The task was to determine the strain along [1-100] under uniaxial stress that brings the mean nearest-neighbour distance of GaN (wurtzite) to 1.968 Å within 0.001 Å. I used PBE in VASP for this. Only the settings -1, 0, +1 and +2 % can be run, and no values in between.

The starting point was +2 %, where the result was 1.974 Å. It is known that stretching a crystal usually moves its atoms apart. As the value was too high, the next run used +1 %, and the result was 1.971 Å. A linear estimate from the last two runs places the target at about 0.0 %. I ran the nearest available setting, 0 %, and obtained 1.968 Å. As this is within the tolerance, no further runs were needed. The search took three runs in total.